This search looks for the strain along [0001] under uniaxial stress that gives Si4SnC5 (P3m1) a volume per atom of 11.60 Å³, within 0.02 Å³. All runs use PBEsol in VASP. Runs can only be done at the following settings: -2, -1, 0, +1 and +2 %.

At 0 %, the first calculation gives 11.41 Å³. The value so far is too low. Since stretching a crystal usually gives it more volume, the next setting to try is +2 %, and it gives 11.59 Å³. This is close enough to the target of 11.60 Å³, which ends the search after two runs.